# Finding the biaxial strain in the (001) plane that gives Cd2SeS (P-4m2) a chosen band gap

The target is a band gap of 0.625 eV for Cd2SeS (P-4m2), with a tolerance of 0.010 eV. We vary the biaxial strain in the (001) plane and calculate each setting with PBEsol in CP2K. Keep in mind that calculations can be run only at 0, +1.5, +3 and +4.5 %, so the answer has to be one of these settings.

A first run at +3 % yields 0.496 eV.

Too low so far. We need a second point to see the trend, and a run at 0 % gives 0.618 eV.

The result lies within the tolerance, which completes the search after two runs.